Which of 8 crystals of space group I4_1/a has a formation energy of -2.9034 eV/atom, within 0.0300 eV/atom? To answer this, the formation energy is calculated candidate by candidate at the LDA level using Quantum ESPRESSO 7.5. The mean atomic mass, already known for every candidate, is listed below.

| candidate | mean atomic mass (u) |
|---|---|
| SrAu2S4 | 87.1 |
| BaAu2Se4 | 121.0 |
| SrAu2Se4 | 113.9 |
| AgTcO4 | 44.8 |
| Au2PbSe4 | 131.0 |
| SrAu2O4 | 77.9 |
| CaAu2Se4 | 107.1 |
| CaMoO4 | 33.3 |

The choice of candidates is guided by the observation, from earlier results for crystals of space group I4_1/a, that a higher mean atomic mass tends to coincide with a higher formation energy.

For the first candidate, BaAu2Se4, the calculated formation energy is -0.6009 eV/atom. Since the result lies above the target, the next candidate should have a lower mean atomic mass. The choice is AgTcO4 (44.8 u), giving -1.3118 eV/atom. With the value too high, a lower mean atomic mass is sought, and CaMoO4 (33.3 u) is selected. It returns -2.8838 eV/atom. Agreement with -2.9034 eV/atom is achieved within the tolerance, identifying this crystal as the one sought.